At what share of Si replaced by Ge does Si3N4 (Fd-3m) reach a lattice parameter a of 8.16 Å, within 0.03 Å? Calculations with PET-OMat-S+D3(BJ) in UPET can answer that, as follows. The set of settings is fixed at 0, 33.3, 66.7, 83.3 and 100 %, and runs outside that set are not possible.

A first run at 33.3 % comes out at 7.90 Å.

That is too low, and from one run alone it is not clear which way to go, so a second run is made at 0 %. It gives 7.74 Å.

From a straight line through the two most recent results, the target should be at about 87 %. The run at 83.3 %, as close as possible to that, gives 8.16 Å.

This result is close enough to 8.16 Å, and the search ends after three runs.

Here are all the runs described above, in the order they were made:

\begin{tabular}{lr}
\hline
share replaced (\%) & a (Å) \\
\hline
33.3 & 7.90 \\
0 & 7.74 \\
83.3 & 8.16 \\
\hline
\end{tabular}